Finding the pressure that gives Ni2HgSi (P4/mmm) a chosen volume per atom

For Ni2HgSi (P4/mmm), we look for the pressure that gives a volume per atom of 12.41 Å³, to within 0.06 Å³. Each run is a PBE calculation in GPAW. The choice is restricted to 0, 4, 8, 12 and 16 GPa, since these are the only settings at which a run can be made.

We begin at 0 GPa and obtain 13.57 Å³. So far the value is too high. Physics gives a clear hint here: pressure lowers the volume per atom. Following that hint, we move to 4 GPa and obtain 13.20 Å³. By a straight-line estimate from the two latest runs, we need about 12.5 GPa. The closest setting is 12 GPa, which gives 12.62 Å³. A straight line through the last two runs reaches the target at about 14.9 GPa. The nearest setting available is 16 GPa, which gives 12.39 Å³. That is close enough to the target of 12.41 Å³, so we stop.